Problem: which of 15 crystals that contain indium has an effective hole mass of 1.60 mₑ, to within 0.06 mₑ? We calculate the effective hole mass with PBEsol in Quantum ESPRESSO, one candidate at a time.

From earlier calculations we have the following values of band gap for the candidates.

```
candidate           band gap (eV)
AlGaIn4P6 (P1)              0.971
In7AsP6 (Cm)                0.385
Al3GaIn8P12 (P1)            1.052
AlIn4P5 (I-4m2)             0.946
AlGa2InO6 (P-3m1)           2.191
Ga2InP3 (R3)                0.905
AlIn2SbP2 (I-4m2)           0.377
Al3Ga2InAs3P3 (Cm)          1.243
AlIn4SbAs2P2 (C2)           0.329
AlGa5In2N8 (Cm)             1.145
Li3InH8N4 (I-4)             1.226
Sc5In3N8 (P3m1)             0.915
Al5In2As7 (I-4m2)           1.020
ScInBN3 (Cm)                1.650
ScGa2InSe6 (R3)             0.528
```

In earlier work on crystals that contain indium, crystals with a larger band gap mostly had a larger effective hole mass. We rely on this trend, within crystals that contain indium, to pick the next candidate. The first calculation, for Al3Ga2InAs3P3, gives 0.22 mₑ. The result is below target, so AlGa2InO6, with a larger band gap of 2.191 eV, is next. It gives 1.62 mₑ. This crystal matches the target of 1.60 mₑ, and the search ends after two runs.